Which biaxial strain in the (0001) plane brings LaLuAl2O6 (R3) to the target mean nearest-neighbour distance?

This part looks for the biaxial strain in the (0001) plane that gives LaLuAl2O6 (R3) a mean nearest-neighbour distance of 1.9877 Å, within 0.0009 Å. All runs use PBE in VASP. The settings we can compute are limited to -0.5, 0, +0.5 and +1 %.

Our first run is at −0.5 % and gives 1.9815 Å. With the value too low at this point, the physics helps: stretching a crystal usually moves its atoms apart. Following that, the next setting is 0 %, which gave 1.9873 Å. That is inside the tolerance for a target of 1.9877 Å, so we stop after two runs.